## Which of the crystals of four elements has the wanted mean nearest-neighbour distance

The aim is to identify, among 17 crystals of four elements, a crystal with a mean nearest-neighbour distance of 2.061 Å within 0.040 Å, calculating the mean nearest-neighbour distance of one candidate after another with PET-OMAD-S in UPET 0.3.1. The following table lists the candidates with the mean atomic mass of each, taken as known.

```
candidate,structure,mean atomic mass (u)
Al2GaSbN4,P-42m,37.7
Li2Ga2InAs,P3m1,57.2
TiSiGeO6,P2,27.2
In4NiAg6Au,Cm,113.5
CdSn2Se2S,P3m1,90.0
Ba6NaLiN2,P-6m2,88.2
YScSi2O7,C2,27.5
RbYCdN2,P222,63.0
Cr2WMoN4,P3m1,55.0
TaSiGeC,R3m,73.4
RbKMg2F6,Fm-3m,28.7
Ti3V3Al2C4,P3m1,33.2
GaIn4As4N,I-4m2,84.3
SrCd2AsP,P4mm,83.7
Zn2CdSe2S,I-4m2,72.2
TaWMo2Si8,I-4m2,65.1
Ga4InSb3As2,R3m,90.9
```

The choice is guided by earlier results for crystals of four elements, in which the mean atomic mass and the mean nearest-neighbour distance mostly rise together.

1. The search opens with YScSi2O7, for which the result is 1.730 Å.
2. To bring the result up, a crystal with a higher mean atomic mass is needed, and Cr2WMoN4, with a mean atomic mass of 55.0 u, gives 2.065 Å.

The result lies within the allowed deviation from the target, and this crystal ends the search.